### Finding the share of Ga replaced by Al that gives GaP (zinc blende) a target maximum zone-centre vibration frequency

Target: a maximum zone-centre vibration frequency of 444.4 cm⁻¹ for GaP (zinc blende), to within 0.2 cm⁻¹, by varying the share of Ga replaced by Al. Calculations were done with LDA in CP2K. Calculations can only be run at the following settings: 0, 25, 50, 75 and 100 %.

A first calculation at 25 % yields 438.4 cm⁻¹. Too low, but a single run gives no direction, so we added a run at 50 %. It gives 443.1 cm⁻¹. Right direction, not far enough: the run at 75 % yields 443.8 cm⁻¹. The last two points, joined by a straight line, meet the target at about 96 %. We used 100 %, the nearest setting, which gives 444.4 cm⁻¹. Close enough to 444.4 cm⁻¹, so the search is complete.